Workflow record: minimum direct gap of MgBr2 (CdI2 type) controlled by biaxial strain in the (0001) plane

For MgBr2 (CdI2 type), the biaxial strain in the (0001) plane was sought at which the minimum direct gap equalled 4.317 eV to within 0.010 eV. The runs used PBE+D3(BJ) in GPAW 26.7.0. The workflow allowed runs at -1, -0.5, 0, +0.5 and +1 % and at no other settings.

A first calculation was made at 0 %. The result was 4.384 eV. The value was above the target. Since one run gave no direction, a second run followed at -1 %, giving 4.524 eV. From the last two runs, a linear estimate placed the target near +0.48 %. The nearest available setting, +0.5 %, gave 4.315 eV. With the result within the tolerance around the target of 4.317 eV, the search was complete after three runs.